This section reports on a search for the share of Zn replaced by Hg at which NaZnAs (P4/nmm) attains a density of 5.25 g/cm³, with a tolerance of 0.10 g/cm³. All runs use PET-OMat-S in UPET. The runs are restricted to 0, 25, 50, 75 and 100 %, and no other settings are available.

The initial run was made at 0 % and produced 4.31 g/cm³. The starting setting was the most extreme one available. Its value fell short of the target. Settings on the far side do not exist, so the search moved the other way. With 25 %, the value is 4.98 g/cm³. The last step went in the right direction but not far enough, so the next run was made further on, at 50 %. It gave 5.55 g/cm³. No setting was found. The settings 25 % and 50 % are neighbours, and their results enclose the target of 5.25 g/cm³, but each lies outside the tolerance. The result of 25 %, 4.98 g/cm³, is the closer one. By linear interpolation, the target corresponds to approximately 37 %.